We are looking for a crystal with a maximum zone-centre phonon frequency without LO shift of 451 cm⁻¹, give or take 10 cm⁻¹, among 11 crystals that contain palladium. Each candidate is calculated in turn with r2SCAN+rVV10, using the unnamed plane-wave code. The mean nearest-neighbour distance of each candidate is known from earlier calculations:

| candidate | mean nearest-neighbour distance (Å) |
|---|---|
| ZrPdS4 (P2/m) | 2.451 |
| Cd3Pd (Cu3Au type) | 2.952 |
| PdBi2 (I4/mmm) | 2.959 |
| HfPdSi (Pnma) | 2.556 |
| Li3Pd (Cu3Au type) | 2.729 |
| Au3Pd (Cu3Au type) | 2.861 |
| CaPd5Se (P4/mmm) | 2.626 |
| PdS2 (Pbca) | 2.168 |
| Fe3Pd (Cu3Au type) | 2.631 |
| Cu3Pd (Cu3Au type) | 2.585 |
| PdSeS (P2_1/c) | 2.278 |

The choice is steered by earlier results for crystals that contain palladium, in which mean nearest-neighbour distance and maximum zone-centre phonon frequency without LO shift mostly move in opposite directions, a larger mean nearest-neighbour distance going with a lower maximum zone-centre phonon frequency without LO shift. A first run on HfPdSi returns a maximum zone-centre phonon frequency without LO shift of 369 cm⁻¹. Too low. Moving to a smaller mean nearest-neighbour distance, we try ZrPdS4 (2.451 Å), which gives 338 cm⁻¹. The result for ZrPdS4 moved away from the target, against the rule of thumb, so mean nearest-neighbour distance is not all that counts. The search goes on. Since that is too low, PdS2 is run next for its smaller mean nearest-neighbour distance (2.168 Å). It gives 476 cm⁻¹. On a straight line through the last two results, the target would lie at a mean nearest-neighbour distance of roughly 2.219 Å. Among the remaining candidates PdSeS comes closest, with 2.278 Å. It gives 445 cm⁻¹. That is the one. Four runs in all.